### Which of the crystals that contain nickel has the wanted volume per atom

A volume per atom of 12.97 Å³, within 0.30 Å³, is wanted from one of 14 crystals that contain nickel. Calculations with PBE+U in VASP 6.6.1 test the candidates one after another. The mean atomic mass of every candidate is known in advance. It is listed below.

| candidate | structure | mean atomic mass (u) |
|---|---|---|
| Rb2K4Ni2O5 | P4_2/mnm | 40.36 |
| Ni2Si2O7 | C2/m | 25.96 |
| LaGdNi7 | R-3m | 78.56 |
| Ba2NiTeO6 | R-3m | 55.69 |
| K2Ni6O7 | P4_2/mnm | 36.16 |
| EuNi4Si2 | Pnma | 63.27 |
| Ni2WMoO8 | C2/m | 43.76 |
| ZrNi2O4 | C2/c | 38.94 |
| Rb2KNi2O4 | Cmcm | 43.49 |
| K2Ta4Ni2O13 | C2/m | 53.68 |
| NiHg3F8 | Cmcm | 67.70 |
| NaNi2F6 | P4_2nm | 28.26 |
| GdNi4Sn2 | P4_2/mnm | 89.92 |
| Ba2Sr2Ni3F14 | P-62m | 42.47 |

Earlier results on crystals that contain nickel show mean atomic mass and volume per atom rising together in most cases. So a higher mean atomic mass points to a larger volume per atom.

LaGdNi7 is tried first. Its volume per atom is 14.65 Å³.

The value is too high. Next comes NiHg3F8, whose mean atomic mass is lower, at 67.70 u. It gives 15.75 Å³.

The result for NiHg3F8 moved away from the target, against the rule of thumb. So mean atomic mass is not all that counts. The search goes on. We need to come down, so we choose Ni2WMoO8, whose mean atomic mass is lower, at 43.76 u. This gives 12.79 Å³.

This is the crystal we looked for.